Among 8 films that contain caesium, one is sought whose work function lies within 0.070 eV of 2.638 eV. Each candidate is calculated in turn with PBEsol in Quantum ESPRESSO 7.5.

Earlier calculations give the following values of mean nearest-neighbour distance for the candidates.

| candidate | crystal structure | film | mean nearest-neighbour distance (Å) |
|---|---|---|---|
| CsZrBr3(10-10) | P6_3/mmc | 20.7 Å | 2.929 |
| CsC8(10-10) | P6/mmm | 17.2 Å | 1.617 |
| Cs2Sr9(311) | – | 8 Å, Cs at the surface | 4.112 |
| Cs2K(001) | – | 8 Å, Cs at the surface | 4.950 |
| CsK3(110) | P4/mmm | 15.1 Å | 4.586 |
| CsK(110) | P4/mmm | 12.2 Å | 4.769 |
| Cs2NbCuSe4(100) | Fddd | 7.2 Å | 2.650 |
| Cs2WCl6(110) | Fm-3m | 7.2 Å | 2.605 |

Among films that contain caesium, earlier calculations indicate that a larger mean nearest-neighbour distance usually goes with a smaller work function, and the search is guided accordingly. The search starts with Cs2Sr9(311), which gives 2.093 eV. This is too low, so a crystal with a smaller mean nearest-neighbour distance is taken next: CsZrBr3(10-10), with 2.929 Å. It gives 2.667 eV. This crystal is therefore the one sought, and no further candidates are examined.